The biaxial strain in the (001) plane is varied for LaZn2 (Imma). The aim is a volume per atom of 21.311 Å³, with a tolerance of 0.010 Å³. VASP computes each run with PBEsol. The search is limited to the settings -0.8, 0, +0.8 and +1.6 %.

The search begins at 0 %. This gives 21.138 Å³.

The value so far is too low. We know that stretching a crystal usually gives it more volume. The next setting is therefore +1.6 %. It gives 21.312 Å³.

The target of 21.311 Å³ is met within the tolerance. The search stops here.